This page tracks a search: what thickness of a film with (11-20) faces brings the ionisation energy of AlInAsP (R3m) to 5.42 eV, to within 0.03 eV? The calculations use r2SCAN+rVV10 in the unnamed code. All structures come from a prior relaxation with PBEsol. The workflow accepts only 4.1, 8.1, 12.2 and 16.3 Å as settings, so the answer has to come from this list.

We start at 16.3 Å and get 5.26 eV. We begin at the edge of the range and get a value that is too low. This leaves one direction open, so we continue with 12.2 Å and obtain 5.40 eV. With this result inside the tolerance, the search is complete.